HfTiO4 (I-4m2): matching a target density by adjusting the biaxial strain in the (001) plane

We want to find the biaxial strain in the (001) plane that brings the density of HfTiO4 (I-4m2) to 6.090 g/cm³, give or take 0.005 g/cm³, using revPBE in GPAW 26.7.0. Runs can be done at -2.4, -1.6, -0.8 and 0 %, but not at any setting in between or beyond.

Our starting point is 0 %, which gives 6.060 g/cm³.

Physics helps here: stretching a crystal usually lowers its density. As the current value is too low, we move to -1.6 %. The result is 6.124 g/cm³.

From a straight line through the two latest results, the target should be reached at about -0.75 %. Running at -0.8 %, the nearest option, gives 6.093 g/cm³.

That meets the target of 6.090 g/cm³. The search is complete after three runs.